This work finds, by PBEsol calculations with VASP, the biaxial strain in the (0001) plane for which the volume per atom of InCo3BiS2 (R-3m) equals 15.100 Å³ to within 0.060 Å³. Runs are available at -3, -1.5, 0, +1.5 and +3 % and at no intermediate values.

Initially, at 0 %, the value is 15.604 Å³.

The value so far is too high. Since stretching a crystal usually gives it more volume, the next run uses -3 % and gives 14.956 Å³.

The target lies between the results at -3 % and 0 %, so -1.5 % is next. It gives 15.276 Å³.

Between the adjacent settings -3 % and -1.5 %, the results enclose the target of 15.100 Å³. Neither lies within the tolerance, however. The best available setting is -3 %, giving 14.956 Å³. A linear estimate puts the target at roughly -2.3 %.